One of 9 crystals that contain selenium is to be identified whose effective hole mass comes to 0.28 mₑ, within 0.03 mₑ. The candidates are calculated in turn with PBE in PySCF. The structures used here are those obtained earlier by relaxation with PBEsol. The minimum direct gap of each candidate is known from earlier calculations and is listed in the following table.

| candidate | minimum direct gap (eV) |
|---|---|
| SrHf2PbSe6 (Amm2) | 0.54 |
| Cs2HgSe2 (Pbam) | 1.98 |
| LiSbSe2 (P3m1) | 0.35 |
| ZnSe (wurtzite) | 1.36 |
| Cd5Se4S (R3m) | 0.62 |
| Pb3TeSeS (I4mm) | 0.39 |
| Ge6Te2Se3S (Cm) | 0.33 |
| Al2SeS (Pmn2_1) | 1.90 |
| Al2CuAgSe4 (I-4) | 1.02 |

Within crystals that contain selenium, those with a larger minimum direct gap have in earlier results mostly shown a larger effective hole mass. The next candidate is chosen with this in mind. The first calculation, for Cs2HgSe2, yields an effective hole mass of 3.10 mₑ. Too high a result calls for a smaller minimum direct gap. The candidate Ge6Te2Se3S, at 0.33 eV, gives 0.09 mₑ. The last two results, connected by a straight line, point to a minimum direct gap of about 0.43 eV. The next candidate is therefore Pb3TeSeS, whose minimum direct gap of 0.39 eV is closest. Its result is 0.14 mₑ. Too low a result calls for a larger minimum direct gap. The candidate SrHf2PbSe6, at 0.54 eV, gives 0.26 mₑ. The crystal thus meets the target of 0.28 mₑ, and no further candidate is examined.